The volume per atom at which CdTe (rock salt) reaches a target pressure

Which volume per atom gives CdTe (rock salt) a pressure of -1.3 GPa, within 0.1 GPa? We address this with revPBE calculations in VASP. Calculations are available only at 30.258, 30.851, 32.206 and 32.922 Å³.

The first run, at 30.258 Å³, gives -0.6 GPa. The current result is too high. It is known that a smaller volume means a higher pressure. This points to 30.851 Å³, which yields -1.3 GPa. This agrees with the target within the tolerance, and the search ends.